Calculations with PET-MAD-S 1.6 in UPET 0.3.1 determine the strain along [0001] under uniaxial stress at which the density of Ga5AsP2N2 (R3m) comes to 5.045 g/cm³, within 0.005 g/cm³. Calculations are available only at -2, -1, 0, +1 and +2 %.

Starting at 0 % gives 5.017 g/cm³. With the value too low and given that stretching a crystal usually lowers its density, the next run uses -2 %. It gives 5.069 g/cm³. A straight line through the last two runs reaches the target at about -1.1 %. The nearest available setting, -1 %, gives 5.044 g/cm³. This meets the target within the tolerance, and no further runs are needed.